For GaN (rock salt), the strain along [111] under uniaxial stress is sought at which a band gap of 0.320 eV is obtained, with a tolerance of 0.007 eV. All runs were carried out with PBE in ABINIT 10.8.3. The set of settings for which runs are possible is limited to -0.8, 0, +0.8 and +1.6 %.

The first calculation, at 0 %, gives 0.385 eV. The result exceeds the target. The direction of change cannot be inferred from one run alone, so a second run is made at +0.8 %. It gives 0.321 eV. The result therefore agrees with the target of 0.320 eV within the tolerance, so no further runs were made. In total, two runs were required.